The share of S replaced by Te is sought at which BaS (rock salt) has a maximum zone-centre vibration frequency of 101.1 cm⁻¹ (tolerance 4.0 cm⁻¹). Runs are done with PBEsol in VASP 6.6.1. Calculations are restricted to the settings 0, 25, 50, 75 and 100 %.

At 25 %, the first calculation yields 153.0 cm⁻¹. The result lies above the target. A second run at 0 % is made to find the direction and yields 173.1 cm⁻¹.

Fitting a straight line to the last two results puts the target near 90 %. A run at 100 %, the nearest available setting, yields 103.1 cm⁻¹. That meets the target of 101.1 cm⁻¹ within the set tolerance, so no further runs are needed.